Setting the volume per atom of LiZnPTe4 (I-4) by varying the share of Te replaced by Se

Calculations with PET-OMAD-S in UPET are used to find the share of Te replaced by Se at which LiZnPTe4 (I-4) has a volume per atom of 29.172 Å³, to within 0.700 Å³. No settings other than 0, 50, 75 and 100 % were considered in the runs.

A first run at 75 % gives 25.659 Å³.

Too low a value is obtained, so a second run is made at 0 % to establish the direction. The result is 30.549 Å³.

As the target falls between the values obtained at 0 % and 75 %, 50 % is chosen next, lying between them. The result is 27.152 Å³.

The target of 29.172 Å³ falls between the results for 0 % and 50 %, which are adjacent settings, yet neither result is within the tolerance. 0 % comes closest, at 30.549 Å³. A straight line between the two results gives about 20 %.